To find which of 9 crystals of space group R3m had a cohesive energy of 5.51 eV/atom (tolerance 0.09 eV/atom), I calculated the cohesive energy candidate by candidate using VASP with PBEsol. Before these runs, the structures had already been relaxed with r2SCAN. Here is the mean atomic mass for each candidate, which was known beforehand.

```
candidate  mean atomic mass (u)
AgCSN                     41.49
AuCSN                     63.76
AlSbO3                    39.35
LiCSN                     16.25
MgInAsSe                  73.25
ZnBeSe2                   58.08
ZnAlSbSe                  73.27
CuCSN                     30.41
LiAlO2                    16.48
```

Among crystals of space group R3m, earlier results showed mean atomic mass and cohesive energy mostly moving in opposite directions: a higher mean atomic mass usually meant a lower cohesive energy. This guided the choice.

The search began with MgInAsSe, for which I got 3.36 eV/atom.

Since the value was too low, I went for LiAlO2, with a lower mean atomic mass of 16.48 u. It came out at 5.56 eV/atom.

With this crystal inside the tolerance, the search was complete after two runs.